# Screening crystals of space group C2/m for a target band gap

Among 13 crystals of space group C2/m, one with a band gap of 3.5 eV to within 0.2 eV is sought. Candidates are calculated one after another, using mBJ in VASP 6.6.1. The calculations used structures previously relaxed with r2SCAN.

For each candidate, the mean atomic mass is known in advance. The values are as follows.

```
candidate  mean atomic mass (u)
Ga2O3                     37.49
Cd2Pb3Te5                148.44
Mg3ZnS4                   33.32
Sn5PbTe6                 130.53
Si3GeO8                   23.74
AlIn2N3                   49.77
Ge3SnO8                   38.72
Pb4Te3S                  155.46
ScTaPb2O6                 73.63
Mg3CdS4                   39.20
ScInN2                    46.95
Y2Sc3N5                   38.27
GeSnTe2                  111.63
```

Earlier results show that for crystals of space group C2/m the band gap is mostly smaller when the mean atomic mass is higher. The choice of candidates follows this trend. Starting with Pb4Te3S, the calculated band gap is 1.2 eV. The result is too low. The next candidate therefore has a lower mean atomic mass: ScTaPb2O6, at 73.63 u, which gives 3.4 eV. This meets the target within the tolerance, and the crystal sought is thus identified.